The search covers 15 crystals that contain indium, with a band gap of 0.39 eV, within 0.09 eV, as the aim. One candidate at a time is calculated with revPBE in FLEUR. The geometries come from an earlier relaxation with PBE.

Already known for each candidate is the mean atomic mass, listed as follows.

```
candidate   structure  mean atomic mass (u)
InCuO2       P6_3/mmc                    53
TaInSn2O6      P4/mmm                    63
ScAlIn2N4        P2/m                    45
In3As2P          P3m1                    88
AlIn2SbP2       I-4m2                    73
ScAl2InN4          Pm                    34
In2AuSn2         C2/m                   133
ScInO3         I4/mcm                    42
InAg9Bi2        P-6m2                   125
Sc3InN4         P-43m                    38
YScAlInN4        P2/m                    41
In3CoCu          P3m1                    93
Cs2InAuBr6      Fm-3m                   106
ScAl2InN4        P2/m                    34
AlInAsP          Pmm2                    62
```

Among crystals that contain indium, a higher mean atomic mass has mostly come with a smaller band gap in earlier results, which guides the selection. First, YScAlInN4 is calculated, giving 1.54 eV. Too high. Moving to a higher mean atomic mass, the next candidate is In3As2P (88 u), which gives 0.00 eV. A linear estimate from the last two results places the target near a mean atomic mass of 76 u. The closest remaining candidate is AlIn2SbP2 (73 u), which gives 0.34 eV. The result meets the target of 0.39 eV within the tolerance, so this is the crystal sought.